The search covers 12 crystals of space group R3m. Target: a minimum direct gap of 1.99 eV, tolerance 0.10 eV. Each candidate is calculated separately with PBE in Quantum ESPRESSO. Candidate volumes per atom from earlier calculations are tabulated below.

\begin{tabular}{lr}
\hline
candidate & volume per atom (Å³) \\
\hline
ScGaN2 & 13.226 \\
Al2GaB2N5 & 9.010 \\
KIO3 & 18.869 \\
Al3InP4 & 22.179 \\
CdPbSeS & 25.190 \\
Cd2Pb3Se2S3 & 25.505 \\
Cs2SnI3Cl3 & 43.030 \\
TiSnPb2O6 & 13.502 \\
HfSnPb2O6 & 14.483 \\
ZnS & 20.258 \\
ZrSnPb2O6 & 14.648 \\
SrHfO2F2 & 13.600 \\
\hline
\end{tabular}

Earlier results for crystals of space group R3m show that a larger volume per atom mostly goes with a smaller minimum direct gap. This guides the choice among crystals of space group R3m.

The search starts with Cd2Pb3Se2S3, which gives 0.69 eV.

The last value is too low. Moving to a smaller volume per atom, the next candidate is ZrSnPb2O6, with 14.648 Å³. It gives 2.98 eV.

By a linear estimate from the last two results, the target lies at a volume per atom near 19.342 Å³. KIO3, at 18.869 Å³, is the closest remaining candidate and gives 2.54 eV.

Joining the last two results by a straight line gives a volume per atom of roughly 24.145 Å³ for the target. The closest candidate left is CdPbSeS, with 25.190 Å³. It gives 0.93 eV.

A straight line through the last two results places the target at a volume per atom of about 21.028 Å³. Of the remaining candidates, ZnS is nearest, at 20.258 Å³, and gives 2.03 eV.

This crystal meets the target of 1.99 eV within tolerance. The search ends after five runs.